The aim here is to find the pressure for which Y5Ge3 (P6_3/mcm) has a volume per atom of 23.7 Å³, to within 0.1 Å³. Calculations were carried out with the unnamed code at the PBEsol level. Runs are available at -1, 0, 0.3, 0.7, 1.5, 3, 5, 7.5 and 10 GPa and at no other settings.

We began at 0 GPa, which yields 24.3 Å³. Given that pressure lowers the volume per atom, and that the value found so far is too high, the search continues at 0.3 GPa. The result there is 24.2 Å³. From the last two runs, a linear estimate puts the target at approximately 1.80 GPa. At 1.5 GPa, the closest available setting, the value is 23.9 Å³. The last two values, joined by a straight line, point to about 2.30 GPa. Since 3 GPa is the closest available setting, it was used next and gives 23.4 Å³. The search ends without a setting inside the tolerance. The results for 1.5 GPa and 3 GPa, which are neighbours in the list of available settings, bracket the target of 23.7 Å³. The nearer result is that for 1.5 GPa, namely 23.9 Å³, and a straight line between the two would meet the target at about 2.10 GPa.